At which strain along [001] under uniaxial stress does the density of Pb5Te3SeS (I4mm) reach 7.685 g/cm³, within 0.010 g/cm³? This section answers the question with PBE calculations in Quantum ESPRESSO 7.5. Calculations are available only at -1.6, -0.8, 0, +0.8 and +1.6 %.

Beginning at 0 %, the calculation returns 7.733 g/cm³. It is known that stretching a crystal usually lowers its density. Given a result that is too high, the search continued with +1.6 %, which gave 7.636 g/cm³.

From a linear estimate through the last two points, the target lies at about +0.79 %. The next run therefore uses +0.8 % and gives 7.684 g/cm³. With this result inside the tolerance, the search is complete.